The question addressed is at which biaxial strain in the (0001) plane the in-plane stress of Zn4TeSe2S (P3m1) reaches 2.2 GPa, within 0.2 GPa. This is answered by PET-OMAD-S calculations in UPET 0.3.1. Runs are possible at -2, -1, +1 and +2 % and at no other settings.

A first run was made at +1 %, giving 1.1 GPa. The value obtained so far is too low. Since more stretching needs more tensile stress, the next run is made with +2 %, which gives 2.2 GPa. The result lies within the tolerance of the target, and no further runs are made. In total, two runs were required.